## Reaching a chosen volume per atom in Au2P3 (C2/m) by adjusting strain along [010] under uniaxial stress

For Au2P3 (C2/m), we search for the strain along [010] under uniaxial stress that yields a volume per atom of 18.530 Å³, allowing a deviation of 0.005 Å³. Each trial is a calculation with PBEsol in VASP 6.6.1. For this question we are restricted to runs at -1.6, -0.8, 0, +0.8 and +1.6 %.

The first run, at +1.6 %, gives 18.608 Å³. The result up to this point is too high. It is known that stretching a crystal usually gives it more volume, so the setting has to be shifted accordingly, and with +0.8 % the calculation gives 18.581 Å³. From the last two points, a straight line hits the target at about −0.71 %. Running at −0.8 %, as close as the settings allow, yields 18.531 Å³. Since this is within the tolerance, no further runs are needed, and the search ends after three runs.